Goal: find which of 10 crystals that contain zirconium has a density of 7.369 g/cm³, within 0.200 g/cm³. Candidates are calculated one at a time with PET-OMAD-S in UPET.

The mean atomic mass is available for all candidates:

| candidate | structure | mean atomic mass (u) |
|---|---|---|
| ZrN | rock salt | 53 |
| ZrTaSi2 | Pmmm | 82 |
| ZrHf2TaSi4 | Pmmm | 93 |
| ZrCdAg2 | Heusler | 105 |
| Zr2Nb4C3 | P-3m1 | 66 |
| Zr2VB6 | R-3m | 33 |
| Ba2ZrNbO6 | P4/mmm | 55 |
| ZrSi3GeSnN8 | R3m | 34 |
| ZrTa2Nb2N5 | I4/mmm | 71 |
| ZrSi2GeO8 | P3m1 | 29 |

The choice is guided by earlier results for crystals that contain zirconium: there, a higher mean atomic mass mostly means a higher density.

The first calculation, for Ba2ZrNbO6, gives 6.530 g/cm³. Too low. We move to a higher mean atomic mass and take Zr2Nb4C3 (66 u), which gives 7.414 g/cm³. This crystal is therefore the one looked for. Search complete after two runs.